Search among 9 crystals that contain mercury for an effective electron mass of 0.052 mₑ, within 0.008 mₑ. Method: r2SCAN in GPAW, one candidate per run. Previously calculated band gaps of the candidates are as follows.

| candidate | structure | band gap (eV) |
|---|---|---|
| Mg2Hg2SeS3 | P3m1 | 0.97 |
| AgHgSI | Pmma | 1.62 |
| Mg2Cd2HgTeSe4 | C2 | 1.44 |
| Cd3HgSe2S2 | Cm | 0.79 |
| Cd6HgTe6Se | Cm | 0.80 |
| ZnHg2S3 | P3m1 | 0.44 |
| K4HgP2 | R-3m | 1.30 |
| Cd4Hg2Te4SeS | C2 | 0.51 |
| Cd2Hg2SeS3 | P3m1 | 0.43 |

Earlier results for crystals that contain mercury show that those with a larger band gap mostly have a larger effective electron mass. This guides the choice of candidates.

The first candidate is Cd3HgSe2S2, with an effective electron mass of 0.089 mₑ. Above target. Cd4Hg2Te4SeS, whose band gap is smaller at 0.51 eV, gives 0.055 mₑ. With a target of 0.052 mₑ, this crystal meets the criterion, and no further crystals are needed.